**Finding the biaxial strain in the (110) plane that gives Si (diamond) a set maximum zone-centre phonon frequency without LO shift**

The task: find the biaxial strain in the (110) plane that gives Si (diamond) a maximum zone-centre phonon frequency without LO shift of 509.26 cm⁻¹, within 0.60 cm⁻¹. We calculate with SCC-DFTB in DFTB+. We restrict the search to the settings we can compute, which are -1.5, -0.75, 0, +0.75 and +1.5 %.

The first run, at +0.75 %, gives 503.27 cm⁻¹. We fall short of the target. A second run at 0 % shows the direction. It gives 505.44 cm⁻¹. Fit a straight line to the last two points. It predicts the target at about -1.32 %. At -1.5 %, the nearest setting, we obtain 513.20 cm⁻¹. The last two runs give a linear estimate of about -0.74 %. We choose -0.75 %, the closest setting, and find 509.43 cm⁻¹. This is close enough. We end the search here.

Here are all the runs in order.

```
strain (%)  max. phonon at Γ, no LO shift (cm⁻¹)
0.75                                      503.27
0                                         505.44
-1.5                                      513.20
-0.75                                     509.43
```